The pressure at which PdTe2 (CdI2 type) attains a given lattice parameter c

The task is to find the pressure that brings the lattice parameter c of PdTe2 (CdI2 type) to 5.186 Å, within 0.020 Å, with PBE calculations in CP2K 2026.2. No settings other than 0, 2, 4 and 8 GPa were accessible to the calculations.

The search starts at 0 GPa, which gives 5.306 Å. Since pressure usually shortens the lattice parameters and the present value is too high, 4 GPa is the natural next setting. It yields 5.112 Å. Drawn through the last two runs, a straight line meets the target at about 2.5 GPa. The next run is at 2 GPa, the nearest setting, and gives 5.193 Å. This is close enough to the target, and three runs suffice.

The table below summarizes every run, arranged in the sequence in which it was performed.

| pressure (GPa) | c (Å) |
|---|---|
| 0 | 5.306 |
| 4 | 5.112 |
| 2 | 5.193 |